Which share of Hf replaced by Li gives HfN (rock salt) a density of states near the Fermi level of 0.293 states/eV per atom, within 0.004 states/eV per atom? Runs with BLYP in SIESTA are used to find it. The crystal structures were relaxed with r2SCAN before these calculations. Runs are available only at 0, 6.25, 12.5 and 25 %.

Starting at 12.5 %, the calculation gives 0.217 states/eV per atom.

This is too low. One run does not show which way to go, so a second run is made at 6.25 %. It gives 0.290 states/eV per atom. The target of 0.293 states/eV per atom is reached within the tolerance. The search ends here after two runs.